# Progress report: pressure and the lattice parameter a of InCu2Au (F-43m)

The question for InCu2Au (F-43m) is at which pressure its lattice parameter a reaches 6.2926 Å, within 0.0100 Å. I am answering it with SevenNet-l3i5 calculations in SevenNet 0.13.0. For this question I am limited to the settings 0, 4, 8, 12 and 16 GPa, and I cannot place runs between them.

At 12 GPa I get 6.1730 Å. The value so far was too low. Since pressure usually shortens the lattice parameters, I moved to 8 GPa, on the side this points to, and obtained 6.2280 Å. Fitting a line to the last two runs puts the target at about 3.3 GPa, so I went to 4 GPa as the nearest setting. It gives 6.2903 Å. That is close enough to the target of 6.2926 Å, and the search ends here.